Density of YTaO4 (P2/c) as a function of biaxial strain in the (001) plane

Goal: find the biaxial strain in the (001) plane at which YTaO4 (P2/c) has a density of 7.391 g/cm³, within 0.020 g/cm³. We use PBEsol calculations in VASP 6.6.1. Values are available at -1.2, 0, +1.2 and +2.4 %. Other settings have no entries.

Run 1 is at -1.2 %. The result is 7.752 g/cm³. The current value is too high. The next setting is 0 %, because stretching a crystal usually lowers its density. The result is 7.630 g/cm³. A linear estimate places the target at about +2.4 %. So the next run is at +2.4 %, which gives 7.391 g/cm³. That is within the tolerance. In total the search took three runs.